**Finding the pressure that sets the mean nearest-neighbour distance of Ag3AsSe3 (R3c)**

Goal: the pressure where Ag3AsSe3 (R3c)'s mean nearest-neighbour distance comes to 2.4707 Å, within 0.0008 Å. Calculations are done with r2SCAN in VASP 6.6.1. We can run the calculation at 0, 1.5, 3, 4.5 and 6 GPa only.

At 0 GPa, the first run gives 2.4856 Å. The result is too high. Recall that pressure usually brings the atoms closer together. We therefore try 3 GPa and get 2.4761 Å. Draw a straight line through the last two results. It meets the target near 4.7 GPa. So the next run is at 4.5 GPa, which gives 2.4731 Å. A straight line through the last two runs reaches the target at about 5.7 GPa. The nearest available setting is 6 GPa. It gives 2.4703 Å. The result is close enough to 2.4707 Å. The search ends after four runs.